Here the task was to find, among 13 crystals of four elements, a crystal with a Debye temperature of 738.72 K (tolerance 20.00 K). We worked through them one by one with PET-OMAD-S calculations in UPET.

We already had the mean atomic mass for each candidate, as the table below shows.

<table>
<tr><th>candidate</th><th>mean atomic mass (u)</th></tr>
<tr><td>MgZn3Hg2Se6 (Cm)</td><td>91</td></tr>
<tr><td>Al2InBiP2 (Cm)</td><td>73</td></tr>
<tr><td>Al2GaIn3As6 (P3m1)</td><td>76</td></tr>
<tr><td>LaYRu6B4 (P6/mmm)</td><td>73</td></tr>
<tr><td>AlGaBN3 (P3m1)</td><td>25</td></tr>
<tr><td>MgCdHgSe3 (P3m1)</td><td>96</td></tr>
<tr><td>ZnCd2HgS4 (P-4m2)</td><td>77</td></tr>
<tr><td>AlIn2As2N (I-4m2)</td><td>70</td></tr>
<tr><td>Zr3Hf2TiN6 (P3m1)</td><td>64</td></tr>
<tr><td>Zr3HfNi4Sn4 (P-43m)</td><td>97</td></tr>
<tr><td>Al2BAs2P (Imm2)</td><td>41</td></tr>
<tr><td>Ti2VCN2 (I4mm)</td><td>31</td></tr>
<tr><td>CdHgTeS (R3m)</td><td>118</td></tr>
</table>

We relied on a trend from earlier results for crystals of four elements: a higher mean atomic mass mostly came with a lower Debye temperature.

The search began with AlIn2As2N, at 309.64 K. With the result below the target, we chose AlGaBN3, which had a lower mean atomic mass at 25 u, and got 741.29 K. This was the crystal we wanted, so we stopped there.